Searching crystals that contain sodium for a target Fermi velocity

Which of 11 crystals that contain sodium has a Fermi velocity of 2.1 ×10⁵ m/s, within 0.3 ×10⁵ m/s? The Fermi velocity is calculated with PBE in FLEUR MaX-R8.1, one candidate at a time. Before these calculations, the structures had been relaxed with PBEsol. The mean atomic mass of each candidate is already known and is listed below.

| candidate | structure | mean atomic mass (u) |
|---|---|---|
| NaPb | P4/mmm | 115 |
| NaIn | Pmmn | 69 |
| NaMoO2 | R-3m | 38 |
| NaInPtPb | F-43m | 135 |
| NaVSe2 | R-3m | 58 |
| NaIn | Fd-3m | 69 |
| NaHg2 | P6/mmm | 141 |
| NaCd | Pmmn | 68 |
| NaAs | P4/mmm | 49 |
| NaPd | Fd-3m | 65 |
| NaS | rock salt | 28 |

To choose among the candidates, we use what earlier results show for crystals that contain sodium: a higher mean atomic mass mostly comes with a higher Fermi velocity.

We start with NaIn (Pmmn). Its Fermi velocity comes out as 8.0 ×10⁵ m/s. Too high, so a lower mean atomic mass is wanted next. NaS, with 28 u, gives 2.1 ×10⁵ m/s. The result is within the tolerance. This is the crystal we were searching for.